Here the goal is a volume per atom of 12.28 Å³ for TiNb2VO8 (Cm), to within 0.01 Å³, by adjusting the strain along [001] under uniaxial stress. I did the calculations with LDA in the unnamed code. The only settings I can do runs at are -0.75, 0, +0.75 and +1.5 %.

I started at +0.75 % and got 12.31 Å³. The result so far is too high, and stretching a crystal usually gives it more volume. That points to -0.75 %, and the run there gave 12.24 Å³. The straight line through the last two results hits the target around +0.11 %. The closest setting is 0 %, and that gives 12.28 Å³. This is close enough to 12.28 Å³, so no further runs were needed.